Which pressure gives ZrZnAgC2 (I-4m2) a lattice parameter c of 11.4946 Å? We accept any result within 0.0100 Å. To find out, we run PBE calculations in the unnamed code. Only the following settings can be chosen for a run: 0, 1.5, 3 and 6 GPa.

At 0 GPa, the first calculation yields 11.6317 Å. The current value is too high. Here the physics helps, since pressure usually shortens the lattice parameters. The next setting is therefore 3 GPa. It gives 11.4968 Å. We are done. The run at 3 GPa gives 11.4968 Å, close enough to 11.4946 Å. In total we needed two runs.